Calculations with HSE06 in VASP, done one candidate at a time, are used to find which of 10 crystals of space group P-43m has a formation energy of -0.2255 eV/atom within 0.0300 eV/atom.

Each candidate's mean nearest-neighbour distance, taken from earlier calculations, is shown in the following table.

```
candidate,mean nearest-neighbour distance (Å)
Ga3InSb4,2.6885
Ti4Pd3PtGe4,2.5556
Ga3InP4,2.3972
Nb4Co4Si3Ge,2.4084
Ti4PdPt3Ge4,2.5590
Ca4H3F5,2.3638
HgPb3Se4,2.8084
Ga3InAs4,2.4919
ZnPb3Te4,2.8719
Ca4H7F,2.3513
```

Among crystals of space group P-43m, a larger mean nearest-neighbour distance has mostly gone with a higher formation energy in earlier results, and the search uses this to choose.

1. For Nb4Co4Si3Ge, the first candidate, the calculation gives -0.5370 eV/atom.
2. Since the result falls short of the target, Ga3InAs4 follows, its mean nearest-neighbour distance being larger at 2.4919 Å. The result is -0.4289 eV/atom.
3. Joining the two latest results by a straight line points to a mean nearest-neighbour distance of roughly 2.6490 Å. Ga3InSb4, with 2.6885 Å, is nearest among those left and yields -0.2306 eV/atom.

This crystal matches the target of -0.2255 eV/atom and is the one that was looked for. The search ends after three runs.